Determination of the share of La replaced by Y at which LaIO (P4/nmm) attains a specified lattice parameter c

Calculations with MACE-MPA-0+D3(BJ) in MACE are used to establish the share of La replaced by Y that gives LaIO (P4/nmm) a lattice parameter c of 9.1215 Å, to within 0.0200 Å. The available settings are restricted to 0, 25, 50, 75 and 100 %.

The first run, at 0 %, gives 8.9734 Å.

The first run was made at an extreme of the available settings, and the value obtained was too low. Only the settings on one side therefore remain, and 50 % is taken next. It gives 9.1079 Å.

The target of 9.1215 Å is thus reached at 50 %, with 9.1079 Å.